The target is a density of 2.87 g/cm³, within 0.30 g/cm³, among 12 crystals of three elements. The density is obtained for one candidate at a time from PET-OMat-S calculations in UPET.

The mean atomic mass of each candidate is already known and is listed below.

| candidate | structure | mean atomic mass (u) |
|---|---|---|
| TaNb2W3 | P1 | 153 |
| CoRuB | Fmmm | 57 |
| MnNi2Si | P4/mmm | 50 |
| Zr2InC | P6_3/mmc | 77 |
| TiCuAg | P3m1 | 73 |
| RbMo2O6 | Fd-3m | 41 |
| Nb3Al2Mo3 | R32 | 78 |
| SrMoO4 | I4_1/a | 41 |
| Zr2CrSi6 | C222 | 45 |
| LuTlSe2 | R-3m | 134 |
| Na2VF6 | P-31m | 23 |
| HfAlPd6 | P4/mmm | 105 |

For crystals of three elements, earlier results indicate that the density is mostly higher where the mean atomic mass is higher. The choice of the next candidate follows this.

The first candidate is RbMo2O6, whose density comes out as 4.44 g/cm³. With the value too high, Na2VF6 is chosen next for its lower mean atomic mass of 23 u. Its result is 2.90 g/cm³. This crystal is therefore the one sought, and the search ends.